**Screening crystals of three elements for density**

The aim is a crystal among 8 crystals of three elements whose density is 4.8 g/cm³, within 0.1 g/cm³. The density is obtained with PET-MAD-S 1.6+D3(BJ) in UPET 0.3.1 for one candidate after another.

The candidates and their known mean atomic masses are:

```json
[
  {"candidate": "AlGa2Sb3", "structure": "Imm2", "mean atomic mass (u)": 88.62},
  {"candidate": "ZrHf3O8", "structure": "P-42m", "mean atomic mass (u)": 62.89},
  {"candidate": "AlGaO3", "structure": "R3m", "mean atomic mass (u)": 28.94},
  {"candidate": "Zn2TeSe", "structure": "P-4m2", "mean atomic mass (u)": 84.33},
  {"candidate": "ZrHf3Se8", "structure": "C2/m", "mean atomic mass (u)": 104.87},
  {"candidate": "Sc3AlN4", "structure": "R-3m", "mean atomic mass (u)": 27.23},
  {"candidate": "Al4Se3S", "structure": "P3m1", "mean atomic mass (u)": 47.11},
  {"candidate": "NaMgF3", "structure": "cubic perovskite", "mean atomic mass (u)": 20.86}
]
```

Among crystals of three elements, a higher mean atomic mass has mostly gone with a higher density in earlier results. The search uses this to pick the next candidate.

First, Zn2TeSe is calculated: 5.6 g/cm³. The target lies below this value, so ZrHf3O8, at a lower mean atomic mass of 62.89 u, is calculated next: 9.4 g/cm³. Against expectation, ZrHf3O8 gives a value further from the target. The mean atomic mass is not the whole story, and further candidates follow. With the value too high, the next candidate is NaMgF3, with a lower mean atomic mass (20.86 u). It yields 3.0 g/cm³. A straight line through the last two results puts the target at a mean atomic mass of about 32.68 u. AlGaO3 comes nearest among those left, at 28.94 u, and gives 4.8 g/cm³. This is the crystal that was looked for, and the search ends.